The aim is to find the thickness of a film with (110) faces at which PbTe (rock salt) reaches a minimum direct gap of 1.360 eV, to within 0.020 eV. We use PBE calculations, run in SIESTA 5.4.2. The settings we can compute are limited to 4.6, 9.3, 13.9 and 18.6 Å.

We start at 9.3 Å, which gives 1.095 eV. We are below the target but do not yet know which way to go, so we also run at 13.9 Å. That gives 0.972 eV. The direction was wrong. A run on the other side at 4.6 Å gives 1.353 eV. We have our answer: 4.6 Å, with a result of 1.353 eV. That took three runs.